The aim here is to find, among 10 crystals that contain gold, one with a density of states near the Fermi level of 0.460 states/eV per atom to within 0.006 states/eV per atom. Each candidate gets its own optB86b-vdW calculation in VASP 6.6.1, one after the other.

Here is the volume per atom of every candidate, as found in earlier calculations.

```
candidate     structure  volume per atom (Å³)
Ga2Au      antifluorite                  19.3
InAgAuPd           P3m1                  18.0
AlGaAu     half-Heusler                  18.5
SrGa2Au3         P6/mmm                  20.7
AuPtSn2           P-3m1                  21.6
Y2MgNiAu           Cmmm                  21.5
LiMgAuPd          F-43m                  15.9
AgAu5               R32                  17.5
Ga2InAu2       P6_3/mmc                  20.4
Au5Pd               R32                  17.0
```

Earlier results for crystals that contain gold show that those with a larger volume per atom mostly have a higher density of states near the Fermi level. We use this to guide the choice.

We began with Ga2InAu2, whose density of states near the Fermi level comes out at 0.350 states/eV per atom. Too low. Going to a larger volume per atom, we tried AuPtSn2 (21.6 Å³) and got 0.463 states/eV per atom. With that, we have found the crystal we wanted, and no further candidates need checking.